Solving for biaxial strain in the (0001) plane at a prescribed volume per atom of Mo2TeSe2S (P3m1)

The biaxial strain in the (0001) plane is sought at which the volume per atom of Mo2TeSe2S (P3m1) comes to 20.25 Å³, within 0.02 Å³. The volume per atom is calculated with LDA in CP2K. Only the settings 0, +0.5, +1 and +1.5 % are available for calculation.

The first run is at +1 % and gives 20.40 Å³. Result so far: too high. Known relation: stretching a crystal usually gives it more volume. Next setting accordingly: 0 %. Value: 20.10 Å³.

The linear estimate is about +0.50 %, and the nearest setting available is +0.5 %. It gives 20.25 Å³. The result lies within the tolerance around the target 20.25 Å³. The search stops after three runs.